### Searching among crystals of space group P-43m for a target volume per atom

To find which of 10 crystals of space group P-43m reaches a volume per atom of 16.2 Å³ within 0.6 Å³, the candidates are calculated one by one with PBE in VASP 6.6.1.

For all candidates, the known mean atomic mass is given in the following table.

| candidate | mean atomic mass (u) |
|---|---|
| Al3BSb4 | 72.3 |
| Ge3S4 | 49.4 |
| RuMoB4 | 40.0 |
| Cd4Se3 | 98.1 |
| HgSe4 | 103.3 |
| Sn4H | 95.2 |
| Si3B4 | 18.2 |
| Si4N3 | 22.1 |
| MgZn3O4 | 35.6 |
| MgCd3Te4 | 109.0 |

Among crystals of space group P-43m, a higher mean atomic mass has mostly gone with a larger volume per atom in earlier results, and the choice of candidates follows this. The first candidate is HgSe4, with a volume per atom of 26.7 Å³. Next comes Ge3S4, chosen for its lower mean atomic mass of 49.4 u because the last result was too high, and it yields 27.7 Å³. The result for Ge3S4 moved away from the target, against the rule of thumb, so mean atomic mass is not all that counts. The search continues. With the value too high, Si3B4 follows, having a lower mean atomic mass of 18.2 u. It gives 16.2 Å³. Since the result is close enough to the target of 16.2 Å³, this is the crystal sought, found after three runs.